We want to find, among 12 crystals of space group Imma, one with a minimum direct gap of 2.8 eV, give or take 0.2 eV. I calculate the minimum direct gap with PBE in GPAW for one candidate after the other. We already have the formation energy of each candidate from earlier calculations. I have listed them here:

```
candidate  formation energy (eV/atom)
Mg2TiO4                        -2.851
SnSeS                          -0.360
TaNbO5                         -2.741
Ge2SiN4                        -0.240
ScInCdO4                       -2.116
AlInO3                         -2.161
LiBiI4                         -0.855
YAlO3                          -3.268
HfSnS4                         -0.926
MgF2                           -3.421
Cd2SnO4                        -1.313
ZnAlInO4                       -1.973
```

The choice was guided by earlier results for crystals of space group Imma, where those with a higher formation energy mostly had a smaller minimum direct gap. The first candidate was AlInO3, with a minimum direct gap of 1.8 eV. That is too low, so the next candidate has a lower formation energy: TaNbO5, with -2.741 eV/atom. It gave 2.0 eV. The value is too low, so the next choice was YAlO3, whose formation energy is lower at -3.268 eV/atom. It came out at 4.4 eV. The linear estimate from the last two results is a formation energy of about -2.917 eV/atom. The remaining candidate nearest to that is Mg2TiO4, at -2.851 eV/atom, and it gave 2.7 eV. Since that is close enough to 2.8 eV, this crystal is the one the search was meant to find, and the search ends after four runs.